The aim here is to find the pressure at which La3YAl4O12 (Im-3m) has a minimum direct gap of 5.260 eV, within 0.005 eV. The calculations use HSE06@PBE in GPAW. All geometries were relaxed with PBEsol first, and the values here were calculated on those. The available runs cover 0, 3, 6 and 12 GPa, and nothing in between or beyond.

Starting at 0 GPa, we get 5.168 eV. At the end of the range, the first run gave a value that is too low. That leaves settings on one side only. Next is 6 GPa, which gives 5.219 eV.

The last two points, joined by a straight line, hit the target at about 10.8 GPa. At 12 GPa, the nearest setting on offer, the result is 5.263 eV. This is close enough to the target of 5.260 eV, and the search ends after three runs.